Goal: find the biaxial strain in the (010) plane at which TiPtSi (Pnma) has a maximum zone-centre phonon frequency without LO shift of 443 cm⁻¹ (±2 cm⁻¹). All runs used PBEsol in the unnamed plane-wave code. Runs are only available at -2, -1, 0, +1 and +2 %.

A first run at 0 % gives 451 cm⁻¹. Too high. With one point the direction is unclear, so a second run at -1 % gives 460 cm⁻¹.

A linear estimate from the last two runs points to about +0.9 %, so I ran the nearest setting, +1 %: 442 cm⁻¹. That is within the tolerance, so the search stops here.

The table lists every run from above in the order it was made.

```
strain (%)  max. phonon at Γ, no LO shift (cm⁻¹)
0                                            451
-1                                           460
1                                            442
```